Selecting a crystal from crystals that contain gallium by its effective electron mass

To find which of 9 crystals that contain gallium reaches an effective electron mass of 0.379 mₑ within 0.010 mₑ, the candidates are calculated in turn with AM05 in VASP 6.6.1. The calculations start from structures that were relaxed earlier with PBEsol. Earlier calculations provide the band gap for every candidate, as shown in the following table.

```
candidate    structure  band gap (eV)
ScAl2GaInN5         Cm          2.139
YGaO3              R32          3.245
AlGa2BN4            Cm          2.851
ScAl2GaN4         P3m1          2.880
YAlGa2P4            Pm          0.905
Al2GaBN4          P3m1          3.305
Al2GaIn2N5        Imm2          1.055
Al4Ga3InO12         R3          3.486
Ga3In2P5           R3m          0.849
```

The choice of candidates is guided by earlier results for crystals that contain gallium: there, a larger band gap mostly comes with a larger effective electron mass.

The first crystal to be calculated is Al2GaIn2N5, and the result is 0.164 mₑ.

Since the value is too low, a candidate with a larger band gap is chosen next. This is ScAl2GaInN5, whose band gap is 2.139 eV, and its result is 0.315 mₑ.

From the last two points, a straight line predicts a band gap of roughly 2.598 eV. The nearest remaining crystal is AlGa2BN4, with 2.851 eV. It yields 0.330 mₑ.

The result is below the target. The search therefore moves to a crystal with a larger band gap, YGaO3 (3.245 eV), which gives 0.372 mₑ.

That meets the target of 0.379 mₑ within the tolerance, and the search stops after four runs.